# Tuning the density of CdZnS2 (P-4m2) by share of S replaced by Se

At which share of S replaced by Se does the density of CdZnS2 (P-4m2) come to 4.794 g/cm³, within 0.050 g/cm³? We answer this with calculations using Stillinger-Weber in LAMMPS. The settings available for the runs were 0, 25, 50, 75 and 100 %, and no others.

Our first run is at 50 %, and it comes out at 5.061 g/cm³. Since the value is too high and one run leaves the direction open, we add a run at 0 %, giving 4.533 g/cm³.

Drawing a straight line through the last two results, we expect the target at about 25 %. The nearest setting we can use is 25 %. It gives 4.788 g/cm³. That is close enough to the target of 4.794 g/cm³, and the search stops after three runs.